## The share of Al replaced by In required for a prescribed mean nearest-neighbour distance in MgAl (R-3m)

At which share of Al replaced by In does MgAl (R-3m) attain a mean nearest-neighbour distance of 2.997 Å within 0.005 Å? I address this question with PET-MAD-S 1.6 in UPET 0.3.1. I could only run calculations at 0, 25, 50, 75 and 100 %, so the answer is restricted to these settings.

I begin at 100 %, where I find 3.059 Å. I began at an extreme of the setting range and obtained a value above the target. That left settings on one side only, and I continued with 50 %, which yielded 3.018 Å. A linear estimate from the last two points gives about 24 %. I therefore run at 25 %, the nearest available setting, and get 2.997 Å. This is close enough to 2.997 Å to meet the tolerance, and I stopped there.